# Finding the thickness of a film with (0001) faces that gives Ni3Sn (P6_3/mmc) a chosen mean nearest-neighbour distance

For Ni3Sn (P6_3/mmc), a mean nearest-neighbour distance of 2.525 Å is targeted, with a tolerance of 0.002 Å. The thickness of a film with (0001) faces is varied, and each setting is calculated with SevenNet-0 in SevenNet 0.13.0. Runs could be carried out at 4.2, 6.3, 8.4 and 10.5 Å and at no other setting.

The initial setting is 8.4 Å. It gives 2.529 Å. The value exceeds the target. A second setting, 10.5 Å, is tried to see how the result responds. It gives 2.536 Å. This step went in the wrong direction. A run at 4.2 Å, on the other side, yields 2.496 Å. The runs at 4.2 Å and 8.4 Å enclose the target. The intermediate setting 6.3 Å gives 2.525 Å. With this result, the target of 2.525 Å is met within the tolerance. The search is complete.